# Finding the pressure that gives AlP (zinc blende) the wanted volume per atom

For AlP (zinc blende), I want to know at which pressure the volume per atom equals 21.06 Å³ to within 0.08 Å³. I run tblite with GFN1-xTB at a series of settings to find out. I can only run calculations at the following settings: 0, 1.5, 3 and 6 GPa.

I started at 0 GPa, which gives 21.50 Å³.

The value so far was too high. Since pressure lowers the volume per atom, I moved to 3 GPa, on the side this points to, and obtained 20.67 Å³.

On a linear estimate through the last two runs, the target lies at about 1.6 GPa. I used 1.5 GPa, the nearest available, and obtained 21.06 Å³.

This result lies within the tolerance, and I ended the search at this point.